Target: an electron affinity of 4.1 eV, within 0.1 eV, among 16 films that contain sulfur. Each candidate is calculated in turn with PBE in the unnamed code.

The band gap of each candidate is known from earlier calculations:

```
candidate            crystal structure    film  band gap (eV)
Ag2S(100)                         Cmcm   4.6 Å            2.2
Zn4Te2SeS(010)                      Cm  10.4 Å            1.7
MgZnSeS(11-20)                    P3m1   6.0 Å            2.7
CdPbTeS(11-20)                     R3m   4.3 Å            2.2
Zn2Hg2TeSe2S(11-20)                R3m   6.4 Å            1.1
Cd3Hg2Se2S3(11-20)                 R3m   8.6 Å            1.1
Mg2Hg2SeS3(11-20)                  R3m   8.4 Å            1.6
CdSO4(100)                      Pmn2_1   6.6 Å            2.9
CdPbSeS(11-20)                     R3m   8.5 Å            1.7
Sb2As2Te3S3(010)                  C2/m   4.0 Å            1.5
Mg3HgSeS3(11-20)                  P3m1   4.1 Å            2.6
Zn2Cd3S5(010)                       Cm   4.0 Å            2.3
In2Te2S(010)                        Cm   6.4 Å            1.3
Cd5SeS4(11-20)                     R3m   8.5 Å            1.6
Zn3CdSe2S2(11-20)                 P3m1  10.0 Å            1.7
Cd4SeS3(11-20)                    P3m1  10.6 Å            1.6
```

Earlier results for films that contain sulfur show that those with a larger band gap mostly have a smaller electron affinity, which guides the choice.

The search begins with CdPbTeS(11-20), at 3.1 eV. The result is too low. Next is Zn2Hg2TeSe2S(11-20), whose band gap is smaller (1.1 eV), giving 4.4 eV. By a straight line through the two latest results, the target lies near a band gap of 1.4 eV. In2Te2S(010), at 1.3 eV, is nearest and gives 4.1 eV. This lies within tolerance, so this crystal is the one sought.